Looking for the biaxial strain in the (0001) plane that gives MoSeS (P-3m1) a band gap of 0.762 eV (within 0.040 eV). Using GLLB-SC in GPAW. Structures were relaxed beforehand with a different method, r2SCAN+D3(BJ). The available settings are -1.6, -0.8, 0 and +0.8 %. Nothing in between can be run.

At 0 % the value is 0.863 eV.

Over the target. A second setting is needed, +0.8 %. Result is 0.654 eV. Target 0.762 eV sits between 0 % and +0.8 %. No available setting in between. Neither result is within the tolerance. Closest: 0 %, 0.863 eV. Straight-line estimate for the target: about +0.39 %.